Locating a target formation energy among crystals that contain cadmium

Which of the 15 crystals that contain cadmium reaches a formation energy of -2.341 eV/atom, within 0.080 eV/atom? To answer this, r2SCAN calculations in VASP 6.6.1 are run for one candidate at a time. Each candidate's mean nearest-neighbour distance, known from earlier calculations, appears in the following table.

```
candidate	mean nearest-neighbour distance (Å)
CaCdGe (P-62m)	2.8849
CdHgTeS (R3m)	2.6379
Cd4TeSeS2 (P3m1)	2.6104
CdHgSeS (R3m)	2.5921
MgZn2CdO4 (P1)	1.9744
Zn5CdTe6 (Cm)	2.6585
CdF2 (P3_121)	2.2320
Cd4SnSe5 (R-3m)	2.8589
SrCd3O4 (Pm-3m)	2.4186
Mg4ZnCdTe6 (Cm)	2.7521
MgZn2CdSi2O8 (C2/m)	1.7988
Cd2Hg2Te3Se (Cm)	2.7569
Cd2TeSe (P4/nmm)	2.8292
CdSi2SnO7 (C2)	1.7160
In2CdSeS3 (P1)	2.5060
```

Earlier results for crystals that contain cadmium show that those with a larger mean nearest-neighbour distance mostly have a higher formation energy, and this guides the choice.

1. The first candidate is Cd4SnSe5, with a formation energy of -0.603 eV/atom.
2. Since the result is above the target, the next candidate has a smaller mean nearest-neighbour distance. The choice is MgZn2CdO4 (1.9744 Å), which gives -1.809 eV/atom.
3. Too high. Next comes CdSi2SnO7, whose mean nearest-neighbour distance is smaller, at 1.7160 Å, and its result is -2.435 eV/atom.
4. Linear estimation from the last two results suggests a mean nearest-neighbour distance of about 1.7548 Å. With 1.7988 Å, MgZn2CdSi2O8 is the nearest candidate left. It yields -2.318 eV/atom.

Thus the crystal being looked for is found after four runs.